# Screening crystals of space group P3m1 by elastic constant C11

Looking for an elastic constant C11 of 435 GPa within 20 GPa among 12 crystals of space group P3m1, calculating one candidate at a time with PBEsol in the unnamed plane-wave code.

Below is the mean nearest-neighbour distance per candidate, as found in earlier calculations.

```
candidate    mean nearest-neighbour distance (Å)
Rb2KNb3O9                                   2.07
NbMo2CN2                                    2.17
Mg6Se5S                                     2.53
HfMoN                                       2.14
Cu3AgPt2                                    2.59
ZnCd3Te2Se2                                 2.64
TiTaCN                                      2.15
ZnCdSe2                                     2.49
TaNbN                                       2.15
Ga2InBi2P                                   2.59
Nb2WCN2                                     2.19
InAu2Pd                                     2.77
```

Earlier work on crystals of space group P3m1 suggests a rule of thumb: where the mean nearest-neighbour distance is larger, the elastic constant C11 is mostly lower. We follow it here.

1. We started with InAu2Pd. Its elastic constant C11 comes out at 142 GPa.
2. Too low, so we chose ZnCdSe2, with a smaller mean nearest-neighbour distance of 2.49 Å. It gives 81 GPa.
3. Not what the rule of thumb predicted: ZnCdSe2 is further off. Mean nearest-neighbour distance isn't everything here. On to the next. To raise the result, I turned to HfMoN, which has a smaller mean nearest-neighbour distance of 2.14 Å. Its result is 442 GPa.

So this crystal is the one the search was after. Done after three runs.